### Identifying a crystal of specified effective electron mass among crystals of space group C2

The task is to identify which of 11 crystals of space group C2 has an effective electron mass of 0.35 mₑ, within 0.03 mₑ. The effective electron mass is calculated with PBEsol in VASP 6.6.1, one candidate at a time.

Earlier calculations provide the band gap for every candidate, as given in the following table.

| candidate | band gap (eV) |
|---|---|
| Al2Cu2TeS3 | 1.157 |
| Li4YSbO6 | 3.580 |
| MgZn4CdTe6 | 1.225 |
| Cu6HS2Cl | 0.376 |
| Pb3P2O8 | 3.621 |
| Al2Ga2InSb5 | 0.500 |
| Hf2SiGeO8 | 4.664 |
| Zn2Cd2Te3Se | 0.764 |
| SnC3O8 | 2.878 |
| Lu4S5O | 2.189 |
| HfZnSi2O7 | 4.037 |

Among crystals of space group C2, a larger band gap has in earlier results mostly gone with a larger effective electron mass, and the selection is guided accordingly.

Starting with Li4YSbO6, one obtains an effective electron mass of 0.57 mₑ. As the result exceeds the target, the next candidate should have a smaller band gap. Lu4S5O, at 2.189 eV, is chosen and yields 0.72 mₑ. Contrary to expectation, the result for Lu4S5O moves away from the target. Since the band gap does not account for everything, the search is continued. Since the result is too high, the search moves to a smaller band gap. The candidate Cu6HS2Cl, whose band gap is 0.376 eV, gives 0.35 mₑ. The search among the crystals is therefore complete, with this crystal meeting the target of 0.35 mₑ.